**Locating a desired volume per atom among crystals of space group P4/mmm**

We screened 12 crystals of space group P4/mmm for a volume per atom of 14.2 Å³, within 0.4 Å³, by calculating one candidate at a time with r2SCAN in VASP. For all candidates, the mean atomic mass was available beforehand and is listed below.

```
candidate,mean atomic mass (u)
LaYIn2O6,55.3
Al6CoAg4Pt,70.6
LiAlAg2,62.4
Ba2SrHf3O9,69.4
Al2CoCu,44.1
ZnAl6Hg,53.5
Cs2SnPbF6,70.6
Re3MoO12,52.9
LiNb4O5F,43.4
Al2TeSe,65.1
Cs2ScTlCl6,72.8
Li6BiAs,40.7
```

Previous results on crystals of space group P4/mmm showed the mean atomic mass and the volume per atom mostly rising together, those with a higher mean atomic mass having a larger volume per atom. This guided the search.

1. The calculation for LiNb4O5F, the first candidate, yielded 12.8 Å³.
2. As the result was too low, Al2CoCu followed, with a higher mean atomic mass of 44.1 u. It gave 12.0 Å³.
3. Against the expected tendency, Al2CoCu gave a value further from the target. The mean atomic mass was therefore not the only factor, and the search went on. Since the value fell short of the target, the next candidate was chosen with a higher mean atomic mass. The calculation for Re3MoO12 (52.9 u) yielded 13.4 Å³.
4. Drawing a straight line through the last two results gave an estimated mean atomic mass of about 57.9 u. The closest remaining candidate was LaYIn2O6, with 55.3 u, which gave 13.9 Å³.

This value fell within the tolerance, so the crystal was accepted and the search was concluded.